The target is a density of 5.393 g/cm³, with a tolerance of 0.100 g/cm³, among 10 crystals that contain sulfur. Each candidate is calculated separately with PBE in GPAW.

The mean atomic mass is already known for every candidate and is listed below.

| candidate | structure | mean atomic mass (u) |
|---|---|---|
| K6SO5 | P31m | 29 |
| InTl2SbS4 | P-42c | 97 |
| MgS | wurtzite | 28 |
| HfAu4S4 | I-42m | 122 |
| PdS2 | Pa-3 | 57 |
| ZrHfS4 | Cmmm | 66 |
| Zn3HgS4 | P3m1 | 66 |
| LiTi4CuS8 | F-43m | 37 |
| GaInGeS4 | I-4m2 | 55 |
| Ga2TeS | R-3m | 75 |

Among crystals that contain sulfur, a higher mean atomic mass has mostly gone with a higher density in earlier results, so the next candidate is chosen accordingly.

1. For GaInGeS4, the first candidate, the result is 4.432 g/cm³.
2. Too low. The next candidate is ZrHfS4, whose mean atomic mass is higher at 66 u, and it gives 4.757 g/cm³.
3. A linear estimate from the last two points places the target near a mean atomic mass of 88 u. The nearest candidate left is InTl2SbS4 (97 u), which gives 5.359 g/cm³.

That matches the target within the tolerance, so the search stops with this crystal.